Adjusting pressure to set the mean nearest-neighbour distance of MnCd2O4 (I4/mmm)

Target: mean nearest-neighbour distance of MnCd2O4 (I4/mmm) equal to 1.953 Å, tolerance 0.001 Å. Variable: pressure. Method: PBEsol. Program: GPAW. Runs are available only at the following settings: 0, 2.5, 5 and 7.5 GPa.

At 0 GPa, the calculated value is 1.961 Å.

Because pressure usually brings the atoms closer together, and the value obtained so far is too high, the search moves to 2.5 GPa. This run gives 1.953 Å. The result agrees with the target of 1.953 Å within the tolerance. The search is complete after two runs.